Calculations with SevenNet-0 in SevenNet are used to find the share of Cs replaced by Rb at which Cs2LiInCl6 (R-3m) attains a lattice parameter a of 7.3526 Å, to within 0.0090 Å. Calculations are available only at the settings 0, 25, 50, 75 and 100 %.

The first run, at 25 %, gives 7.4278 Å. This value is too high, and a single run does not show which direction to take, so a second run is made at 50 %. It gives 7.3794 Å. The last two runs, joined by a straight line, point to roughly 64 %. At 75 %, the closest setting that can be used, the result is 7.3331 Å. The search ends without a setting that satisfies the tolerance. The results for 50 % and 75 %, adjacent among the available settings, bracket the target of 7.3526 Å without falling within the tolerance of it. The closest result is 7.3331 Å, obtained with 75 %. A straight line between the two results meets the target near 64 %.